The share of Zr replaced by Hf at which the lattice parameter b of ZrSnS4 (Imma) reaches 7.2965 Å, within 0.0005 Å, is sought by calculations with PBEsol in VASP. Calculations are available for 0, 25, 50, 75 and 100 % only.

The search is started at 25 %, which gives 7.2922 Å. As the result is too low and its dependence on the setting is not yet known, 75 % is tried as a second point. It yields 7.2964 Å. The target is thus met within the tolerance after two runs.